# Finding a crystal with a given minimum direct gap among crystals that contain indium

The task is to find, among 8 crystals that contain indium, one with a minimum direct gap of 1.388 eV to within 0.080 eV. I run BLYP in VASP 6.6.1 for one candidate after another. I took the structures from an earlier relaxation with PBE.

Below, each candidate is listed with its mean atomic mass, which I already have.

```json
[
  {"candidate": "Al2GaInS6", "structure": "R3", "mean atomic mass (u)": 43},
  {"candidate": "Al2GaInO6", "structure": "R3", "mean atomic mass (u)": 33},
  {"candidate": "In2Ge2O7", "structure": "C2/m", "mean atomic mass (u)": 44},
  {"candidate": "GaInS2", "structure": "I222", "mean atomic mass (u)": 62},
  {"candidate": "GaIn2BiSe6", "structure": "R3", "mean atomic mass (u)": 98},
  {"candidate": "GaIn2BiO6", "structure": "R3", "mean atomic mass (u)": 60},
  {"candidate": "GaIn2BiS6", "structure": "R3", "mean atomic mass (u)": 70},
  {"candidate": "GaInSe2", "structure": "I222", "mean atomic mass (u)": 86}
]
```

Earlier results for crystals that contain indium show that those with a higher mean atomic mass mostly have a smaller value of minimum direct gap. I use this to choose the next candidate. My first run is for Al2GaInO6, and the result is 3.260 eV. Too high, so I move to a higher mean atomic mass and pick GaIn2BiS6 (70 u). The result is 1.440 eV. This is the crystal I was looking for, so the search ends here.